This report tracks a search for the biaxial strain in the (001) plane that brings the density of ZnCdO2 (Cm) to 5.967 g/cm³ within 0.008 g/cm³, using PBE in VASP. Only the settings -3, -2, -1 and 0 % are available for runs.

Starting at -1 % gives 6.024 g/cm³.

So far the result is too high, and stretching a crystal usually lowers its density. The search therefore moves to 0 %, giving 5.973 g/cm³. That lies within tolerance of the target of 5.967 g/cm³. The search ends after two runs.